The aim was to find the biaxial strain in the (110) plane at which the density of ZnCu (CsCl type) came to 8.71 g/cm³, within 0.02 g/cm³. The runs used r2SCAN in VASP 6.6.1. Only a fixed set of settings was available for the simulations: -3.6, -2.4, -1.2 and 0 %.

The first run, at -3.6 %, gave 9.00 g/cm³. With the current value too high, the search drew on a basic fact: stretching a crystal usually lowers its density. Following it, the next run was made at -2.4 % and gave 8.84 g/cm³. A straight line through the last two runs reached the target at about -1.4 %. The nearest available setting was -1.2 %, which gave 8.70 g/cm³. The value was within the tolerance of the target, which ended the search after three runs.